The question is which of 11 crystals of space group P3m1 has a maximum zone-centre phonon frequency without LO shift of 375.06 cm⁻¹, within 6.00 cm⁻¹. The maximum zone-centre phonon frequency without LO shift is calculated with PET-MAD-S 1.6+D3(BJ) in UPET, one candidate at a time.

The mean atomic mass of each candidate is already known and is listed in the following table.

| candidate | mean atomic mass (u) |
|---|---|
| MgIBr | 77.04 |
| Cd2TeS | 96.12 |
| CuBiSbCl | 107.43 |
| Zn2TeS | 72.60 |
| Mg3CdSeS3 | 45.06 |
| Zr2HfSe3S3 | 77.11 |
| Hg2TeS | 140.21 |
| Zn2PBr | 60.41 |
| In8Te2Se3S3 | 94.18 |
| ZrSn4Se2S8 | 65.37 |
| Al2InAsP2 | 50.94 |

In earlier results for crystals of space group P3m1, the maximum zone-centre phonon frequency without LO shift mostly falls as the mean atomic mass rises, and this relation guided which candidate came next.

1. The search begins with Cd2TeS, which gives 259.27 cm⁻¹.
2. Since the value falls short of the target, the next candidate is Al2InAsP2, whose mean atomic mass is lower at 50.94 u. Its result is 438.12 cm⁻¹.
3. A linear estimate from the two latest results places the target near a mean atomic mass of 66.87 u. The nearest remaining crystal is ZrSn4Se2S8 (65.37 u), which yields 359.71 cm⁻¹.
4. The straight line connecting the two most recent results reaches the target at a mean atomic mass of about 62.55 u, so Zn2PBr, with 60.41 u, is calculated next. It gives 371.87 cm⁻¹.

Its result meets the target of 375.06 cm⁻¹ within the tolerance, which identifies it as the crystal sought.